**Determination of the pressure at which AlGa2BN4 (P3m1) reaches a target minimum direct gap**

Target: minimum direct gap of AlGa2BN4 (P3m1) equal to 3.143 eV, tolerance 0.010 eV. Variable: pressure. Method: PBEsol. Program: Quantum ESPRESSO 7.5. Runs are available only at the following settings: 0, 2, 4, 6 and 8 GPa.

Run 1, at 6 GPa: 3.205 eV. The value is too high, and the direction of change is not yet known. A second run at 4 GPa gives 3.148 eV. The search is terminated: the tolerance is satisfied after two runs.